# Finding the strain along [001] under uniaxial stress at which ZrTiPb2O6 (I4mm) reaches a target minimum direct gap

The question here is at which strain along [001] under uniaxial stress the minimum direct gap of ZrTiPb2O6 (I4mm) reaches 2.697 eV, within 0.007 eV. Calculations with PBEsol in VASP 6.6.1 are used to answer it. Only the settings 0, +0.8, +1.6 and +2.4 % were available for the runs.

A first run is made at +1.6 % and gives 2.650 eV. This is too low, and a single run does not show which way to go, so a second run is made at +2.4 %. It gives 2.696 eV. With 2.696 eV at +2.4 %, the target of 2.697 eV is met, after two runs in total.